Finding the biaxial strain in the (100) plane that gives Ba2ZnN2 (I4/mmm) a target maximum zone-centre phonon frequency without LO shift

I wanted to find the biaxial strain in the (100) plane at which the maximum zone-centre phonon frequency without LO shift of Ba2ZnN2 (I4/mmm) reaches 661.28 cm⁻¹, within 2.00 cm⁻¹, using LDA calculations in SIESTA. Only the settings -3, -2, -1 and 0 % are open to me for calculations.

At 0 %, the first result was 655.35 cm⁻¹.

Because the first result was too low at the extreme setting, only one side of the range is left to search. I took -2 % next and obtained 678.08 cm⁻¹.

I chose -1 %, which lies between -2 % and 0 %, because the target falls between their results. It gave 666.36 cm⁻¹.

I found no setting that gives 661.28 cm⁻¹ within the tolerance. The settings -1 % and 0 % are adjacent, and their results lie on either side of the target without reaching it. Of the two, -1 % comes closest with 666.36 cm⁻¹. Interpolating linearly, the target would be reached at about -0.5 %.